The following question is considered: at which strain along [010] under uniaxial stress is a volume per atom of 37.752 Å³ obtained for CsRbAg4I6 (Amm2), within 0.030 Å³? It is answered by calculations with PBEsol in VASP 6.6.1. The settings open to calculation are restricted to -2.4, -1.2, 0, +1.2 and +2.4 %.

A value of 38.020 Å³ results from the first run, at +1.2 %. Because the current result is too high and stretching a crystal usually gives it more volume, the search proceeds to -1.2 %. The value found there is 37.744 Å³. The tolerance is thereby met, and no further runs are needed.